# Setting the effective electron mass of LiF (rock salt) by varying the share of F replaced by Cl

The question is which share of F replaced by Cl gives LiF (rock salt) an effective electron mass of 0.528 mₑ, with a tolerance of 0.010 mₑ. LDA calculations in FLEUR MaX-R8.1 settle it. The calculations start from structures already relaxed with PBEsol. The choice is limited to 0, 25, 50, 75 and 100 %, since calculations are possible at these settings and at no others.

At 25 %, the first calculation gives 0.696 mₑ. The value is too high. One run gives no direction, so the next run is at 50 %, giving 0.532 mₑ. Since the result is within the tolerance, the search ends.